## Finding the biaxial strain in its plane that gives WMoO6 (single layer) the wanted band gap

At which biaxial strain in its plane does the band gap of WMoO6 (single layer) reach 2.38 eV, within 0.03 eV? We answer this with calculations using HSE03 in VASP 6.6.1. Before these calculations, the crystal structures had been relaxed with a different method, PBEsol. For this question, the runs are limited to -1.5, -0.75, 0, +0.75 and +1.5 %. Other settings cannot be computed here.

At 0 %, the first calculation gives 2.11 eV. That is too low, and one run alone does not tell us which way to go, so we make a second run at +1.5 %. It gives 2.37 eV. That is close enough to the target of 2.38 eV, so the search stops here after two runs.